### Finding the share of O replaced by S that gives MgZnCdO3 (Cmc2_1) the bulk modulus I want

The aim is to locate the share of O replaced by S for which the bulk modulus of MgZnCdO3 (Cmc2_1) comes to 92.6 GPa within 2.0 GPa, using SevenNet-l3i5 in SevenNet. We can run the calculation at 16.7, 66.7, 83.3 and 100 % and at no other setting.

The first run, at 100 %, gives 57.2 GPa. The first run used the setting at the very end of the range, and its result was too low, so the search continued with the settings on the only side left, beginning with 83.3 %. It gave 61.1 GPa. Since the value moved the right way but fell short, 66.7 % comes next and gives 64.1 GPa. The direction was right, but the step was too small. Going further, to 16.7 %, yields 92.6 GPa. This is close enough to the target of 92.6 GPa, and the search ends after four runs.